At which uniaxial strain along z does ZnSiP2 (chalcopyrite) have an energy above the undeformed crystal of 7.1 meV/atom, within 0.3 meV/atom? To find out, we run PBE calculations in the unnamed plane-wave code at several settings. Calculations are available only at +0.75, +1.5, +2.25 and +3 %, so the answer has to be chosen from among these settings.

At +0.75 %, the first run gives a value of 0.4 meV/atom. We know that the energy rises as the crystal is deformed further. With the value so far too low, this tells us to continue with +2.25 %, and that run yields 4.0 meV/atom. The value moved the right way but not far enough. A run further on, at +3 %, gives 7.1 meV/atom. That is close enough to the target, and the search is complete after three runs.